The task is to find the biaxial strain in the (0001) plane at which AlP (NiAs type) has a minimum optical phonon frequency of 151.84 cm⁻¹. A deviation of 0.90 cm⁻¹ is allowed. Each run is a calculation with PET-OMat-S, done in UPET 0.3.1. The runs can be done at -0.5, 0, +0.5 and +1 %. No other settings are possible.

Start with +0.5 %. The calculation returns 158.13 cm⁻¹. We are too high, but one run cannot show the way. The next run is at -0.5 %. It gives 170.99 cm⁻¹. By a linear estimate, the target is reached at about +0.99 %. We take +1 %, the nearest setting. The run gives 152.01 cm⁻¹. The target of 151.84 cm⁻¹ is reached within the tolerance. The search ends after three runs.